# Finding the biaxial strain in the (0001) plane that gives CdPbSeS (R3m) a chosen volume per atom

The question here is at which biaxial strain in the (0001) plane the volume per atom of CdPbSeS (R3m) reaches 24.58 Å³, within 0.09 Å³. We answer it with calculations using vdW-DF-C09 in SIESTA. Results can be looked up for the settings -1.5, 0, +1.5 and +3 %, but not for any intermediate setting.

The first run, at 0 %, gives 24.38 Å³.

Given that the value is too low and that stretching a crystal usually gives it more volume, the appropriate next setting is +1.5 %. It yields 24.83 Å³. The closest result is 24.38 Å³, obtained with 0 %. That setting and its neighbour form the pair 0 % and +1.5 %, whose results bracket 24.58 Å³ without either falling within the tolerance. A straight line between them meets the target at approximately +0.7 %.